This experiment searches 12 crystals that contain iodine for a maximum zone-centre phonon frequency without LO shift of 812 cm⁻¹, allowing 30 cm⁻¹ either way. Each candidate is calculated separately with PBE, using VASP. As a guide, the mean atomic mass of each candidate, already known, is listed in the following table.

| candidate | mean atomic mass (u) |
|---|---|
| Na2LiSbI6 (P4/m) | 94 |
| CsCaIBr2 (Pmma) | 92 |
| CaHI (P6_3/mmc) | 56 |
| Ca4TeCI2 (C2/m) | 69 |
| Cu2IBr (Pmc2_1) | 83 |
| CsBaI3 (cubic perovskite) | 130 |
| Sr2H3I (P-3m1) | 51 |
| BaPbPI (Pmm2) | 126 |
| In3I2Br (P-6m2) | 113 |
| BaPbAsI (Pmm2) | 137 |
| CsHgIBr2 (P4/mmm) | 124 |
| TlPbI3 (cubic perovskite) | 158 |

Earlier results for crystals that contain iodine show that those with a higher mean atomic mass mostly have a lower maximum zone-centre phonon frequency without LO shift. This guides the choice of the next candidate.

In3I2Br is calculated first, and its maximum zone-centre phonon frequency without LO shift is 96 cm⁻¹.

Since the value is too low, the next crystal should have a lower mean atomic mass. The choice is Sr2H3I, at 51 u, and it yields 923 cm⁻¹.

A straight line through the last two results puts the target at a mean atomic mass of about 59 u. Of the remaining candidates, CaHI comes nearest (56 u), and it gives 819 cm⁻¹.

The deviation is within the tolerance. The crystal sought has therefore been found after three runs.